For HfSn4Se10 (P-3m1), I look for the biaxial strain in the (0001) plane that brings the mean nearest-neighbour distance to 2.7010 Å, with a tolerance of 0.0010 Å. Each run is an r2SCAN+D3(BJ) calculation in VASP. For this question, I am limited to -1, -0.5, 0, +0.5 and +1 %.

I start with a run at -1 % and obtain 2.6912 Å. My result is too low at this point. Since stretching a crystal usually moves its atoms apart, the next setting should be 0 %. It gives 2.7013 Å. The result is close enough to the target, so I end the search after two runs. An interpolation between the runs suggests that exactly 2.7010 Å corresponds to about -0.030 %.